# Finding a wanted minimum direct gap within crystals that contain aluminium

This search looked for a minimum direct gap of 4.2 eV, within 0.1 eV, among 10 crystals that contain aluminium. The minimum direct gap was computed candidate by candidate with PBEsol in GPAW. The calculations used structures relaxed beforehand with r2SCAN.

Each candidate's mean atomic mass was available in advance and is tabulated here.

| candidate | structure | mean atomic mass (u) |
|---|---|---|
| AlGaTe2 | I4/mcm | 87.98 |
| AlGa2InO6 | R3 | 37.72 |
| LiTi2AlO6 | Pmm2 | 22.57 |
| AlN | zinc blende | 20.49 |
| SrHfAl2O6 | P4/mmm | 41.61 |
| Al2InBN4 | P3m1 | 29.45 |
| AlIn2SbP2 | Imm2 | 73.39 |
| Al2GaAsP2 | Imm2 | 43.43 |
| Al4Sb2AsP | Pm | 57.17 |
| AlGa3Sb4 | P-43m | 90.40 |

The search drew on earlier results for crystals that contain aluminium, in which a higher mean atomic mass mostly coincided with a smaller minimum direct gap. The search began with AlGa2InO6, which gave 2.8 eV. Since the value fell short of the target, AlN was chosen for its lower mean atomic mass of 20.49 u. Its result was 4.2 eV. With this result inside the tolerance, the crystal was identified and no further candidates were examined. The search used two runs.